Using PET-MAD-S 1.6 in UPET, we look for a crystal with a minimum optical phonon frequency of 112.89 cm⁻¹, within 8.00 cm⁻¹, among 11 crystals with the half-Heusler structure. The candidates are calculated one by one.

The table below lists the mean nearest-neighbour distance for each candidate, taken from earlier calculations.

```
candidate,mean nearest-neighbour distance (Å)
TiNiSi,2.396
LiZnN,2.109
NaScSn,2.924
ZrPtGe,2.673
HfPtGe,2.651
TiPtGe,2.576
LiMgSn,2.780
InIrP,2.624
BaHF,2.695
MgHgSb,2.942
LiMgSb,2.745
```

Among crystals with the half-Heusler structure, earlier results show the minimum optical phonon frequency mostly falling as the mean nearest-neighbour distance rises: a larger mean nearest-neighbour distance usually means a lower minimum optical phonon frequency. This guides the search.

Our first run is for BaHF, which gives 186.67 cm⁻¹.

The result is above the target. We therefore pick a crystal with a larger mean nearest-neighbour distance, NaScSn (2.924 Å), and get 109.71 cm⁻¹.

That is close enough to the target of 112.89 cm⁻¹, so the search ends with this crystal after two runs.